The aim was to find the strain along [110] under uniaxial stress for which NdMn2Si2 (I4/mmm) has a density of 6.498 g/cm³, to a tolerance of 0.006 g/cm³. Calculations were carried out with PBEsol in VASP 6.6.1. Runs are available at 0, +0.75, +1.5 and +2.25 % and at no other settings.

At 0 %, the initial run gave a value of 6.572 g/cm³. The value obtained so far was too high. Since stretching a crystal usually lowers its density, the next run used +1.5 %, which gave 6.515 g/cm³. From a linear estimate through the last two runs, the target should be reached at roughly +1.95 %. At +2.25 %, the closest accessible setting, the value was 6.487 g/cm³. Although the target of 6.498 g/cm³ is bracketed by the results for +1.5 % and +2.25 %, two neighbouring settings, neither lies within the tolerance, so the search stops without a match. The closest result is 6.487 g/cm³, obtained with +2.25 %. Interpolating linearly, the target would be reached at roughly +1.96 %.